## Tuning the band gap of InAlN2 (P-4m2) by strain along [100] under uniaxial stress

I want to find the strain along [100] under uniaxial stress at which InAlN2 (P-4m2) has a band gap of 1.00 eV, within 0.01 eV. For this, I run PBEsol calculations in VASP 6.6.1. I can run the calculations only at the following settings: 0, +1, +2 and +3 %.

I begin with a run at 0 % and obtain 1.11 eV. Because the starting setting was already at the edge of the range and its result was too high, the search can only move in one direction. I take +1 % and obtain 1.07 eV. From a straight line through the last two results, I expect the target near +2.8 %. At +3 %, the nearest setting I can use, the result is 1.00 eV. With this the target is met, and I close the search after three runs.